This part asks at which thickness of a film with (110) faces the electron affinity of YScN2 (P4/mmm) comes to 3.010 eV, with a tolerance of 0.020 eV. To answer this, calculations were run with PBE in CP2K. Before these calculations, the crystal structures were relaxed with PBEsol, which is another method. No settings other than 4.7, 7, 9.4 and 11.7 Å can be used in the calculations.

The search starts at 11.7 Å, where the result is 3.121 eV. Since the first result was too high and it came from the setting at the very end of the range, the search had to move in the only direction left. This led to 9.4 Å, which gave 3.012 eV. This meets the target of 3.010 eV within the tolerance, and the search ends.